## Adjusting share of O replaced by N to reach a set maximum gap near the Fermi level for Ta2O5 (Cmmm)

The aim is to find the share of O replaced by N at which the maximum gap near the Fermi level of Ta2O5 (Cmmm) comes to 0.87 eV, within 0.04 eV, using LDA calculations in SIESTA 5.4.2. The crystal structures had been relaxed with PBEsol before these calculations. Calculations can be carried out only at the following settings: 0, 5, 10 and 20 %.

Starting at 5 %, the result is 1.12 eV. This is too high, and one run does not show which way to go, so a second run is made at 0 %. It gives 1.94 eV.

Wrong direction. At 20 %, on the other side, the result is 0.78 eV. With the target between the values at 5 % and 20 %, the next setting is 10 %, in between. The result is 0.89 eV. That result lies within the tolerance, so the search stops here after four runs.

In order of execution, the runs discussed so far are summarized below.

\begin{tabular}{lr}
\hline
share replaced (\%) & max. gap near the Fermi level (eV) \\
\hline
5 & 1.12 \\
0 & 1.94 \\
20 & 0.78 \\
10 & 0.89 \\
\hline
\end{tabular}